Band gap of LaScSi2O7 (C2) and the biaxial strain in the (010) plane required for a given value

Which biaxial strain in the (010) plane gives LaScSi2O7 (C2) a band gap of 4.47 eV, to a tolerance of 0.01 eV? Runs with PBEsol in GPAW settle the question. All structures used here had first been relaxed with r2SCAN. The settings open to calculation are restricted to 0, +0.8, +1.6 and +2.4 %.

The first calculation, at 0 %, yields 4.60 eV.
At the extreme setting used first, the value was too high. This leaves only the settings on one side to be tried. The run at +1.6 % gives 4.47 eV.
This falls within the tolerance of the target, so the search ends.